Calculations with CHGNet 0.3.0 in the chgnet package are used to determine the pressure at which Os (hcp) has a mean nearest-neighbour distance of 2.6827 Å, to within 0.0005 Å. No settings other than 0, 2, 4 and 6 GPa were considered in the runs.

A first calculation at 0 GPa gives a value of 2.6862 Å.

The current value is too high, and the physics offers a clear guide here: pressure usually brings the atoms closer together. Following this, the search turns to 2 GPa, where the value is 2.6825 Å.

This meets the target of 2.6827 Å within the tolerance, which concludes the search after two runs.